Ionisation energy among films that contain gallium

We looked for a crystal among 16 films that contain gallium whose ionisation energy is 7.4 eV, with a tolerance of 0.1 eV. Each candidate was calculated in turn with PBE in the unnamed code. From earlier calculations we already know the mean nearest-neighbour distance for every candidate. These values are shown here:

<table>
<tr><th>candidate</th><th>crystal structure</th><th>film</th><th>mean nearest-neighbour distance (Å)</th></tr>
<tr><td>Al2Ga2SbAs3(11-20)</td><td>R3m</td><td>10.4 Å</td><td>2.4939</td></tr>
<tr><td>Ga2SiGeO7(010)</td><td>Cm</td><td>8.1 Å</td><td>1.7482</td></tr>
<tr><td>Al2Ga3AsP4(11-20)</td><td>R3m</td><td>5.9 Å</td><td>2.3714</td></tr>
<tr><td>AlGa2In2Sb5(11-20)</td><td>R3m</td><td>6.8 Å</td><td>2.7385</td></tr>
<tr><td>LaGaO3(11-20)</td><td>R-3c</td><td>11.2 Å</td><td>2.0473</td></tr>
<tr><td>Ga4SbAsP2(11-20)</td><td>R3m</td><td>10.2 Å</td><td>2.4213</td></tr>
<tr><td>Al5GaAs6(10-10)</td><td>P31m</td><td>18.2 Å</td><td>2.4621</td></tr>
<tr><td>YSc3Ga2In3N9(010)</td><td>–</td><td>7 Å, Ga at the surface</td><td>2.2075</td></tr>
<tr><td>Al2Ga2AsN3(010)</td><td>Cm</td><td>5.1 Å</td><td>1.9420</td></tr>
<tr><td>Ga2In3As2P3(010)</td><td>Cm</td><td>4.1 Å</td><td>2.4126</td></tr>
<tr><td>AlGa2In3As3P3(10-10)</td><td>P31m</td><td>12.3 Å</td><td>2.4616</td></tr>
<tr><td>AlGaInAs3(010)</td><td>Imm2</td><td>8.3 Å</td><td>2.5032</td></tr>
<tr><td>AgGaS2(110)</td><td>I-42d</td><td>4.1 Å</td><td>2.2857</td></tr>
<tr><td>AlGa2P3(010)</td><td>Imm2</td><td>11.7 Å</td><td>2.3605</td></tr>
<tr><td>GaCuS2(100)</td><td>Pmn2_1</td><td>7.5 Å</td><td>2.2498</td></tr>
<tr><td>GaIn4Sb5(100)</td><td>I-4m2</td><td>9.3 Å</td><td>2.8098</td></tr>
</table>

Earlier results for films that contain gallium show that those with a larger mean nearest-neighbour distance mostly have a lower ionisation energy. We used this to guide which candidate to try.

We started with Ga4SbAsP2(11-20), which gives 4.8 eV.

Since this is too low, the next candidate should have a smaller mean nearest-neighbour distance. We chose Ga2SiGeO7(010) (1.7482 Å) and got 7.4 eV.

That is close enough, so this is the one.